**Target maximum zone-centre phonon frequency without LO shift among crystals that contain tin**

Which of 12 crystals that contain tin has a maximum zone-centre phonon frequency without LO shift of 769.1 cm⁻¹, within 30.0 cm⁻¹? The maximum zone-centre phonon frequency without LO shift is calculated with LDA in VASP, one candidate at a time. Each candidate's mean atomic mass is known beforehand and given below.

```
candidate              mean atomic mass (u)
ZrHfNi2Sn2 (R3m)                      104.1
ZrTiSn2O6 (P4mm)                       47.3
TiPtSn (half-Heusler)                 120.6
Ca2TiSnO6 (P4/mmm)                     34.3
GeSnTe2 (Cm)                          111.6
ZnCdSn2O6 (R3)                         51.1
SnO2 (rutile)                          50.2
Si3Ge4Sn (Pmm2)                        61.7
Ca2TiSnO6 (I4/m)                       34.3
NiAg5Sn2 (Pmm2)                       104.4
ZnSnN2 (P2_1/c)                        53.0
SnPbSeS (P4/mmm)                      109.2
```

Among crystals that contain tin, a higher mean atomic mass has mostly gone with a lower maximum zone-centre phonon frequency without LO shift in earlier results, and the choice follows this. The first run, for NiAg5Sn2, gives 186.9 cm⁻¹. The result is too low. Ca2TiSnO6 (P4/mmm), with the lower mean atomic mass of 34.3 u, follows and gives 872.8 cm⁻¹. A straight line through the last two results puts the target at a mean atomic mass of about 44.9 u. Nearest among those left is ZrTiSn2O6 (47.3 u), which gives 830.4 cm⁻¹. The last two results, joined by a straight line, point to a mean atomic mass near 66.1 u. Si3Ge4Sn, at 61.7 u, comes nearest and gives 404.0 cm⁻¹. Linear estimate from the last two results: mean atomic mass about 49.4 u. Closest remaining: SnO2 at 50.2 u, result 755.1 cm⁻¹. SnO2 meets the target with 755.1 cm⁻¹, after five runs.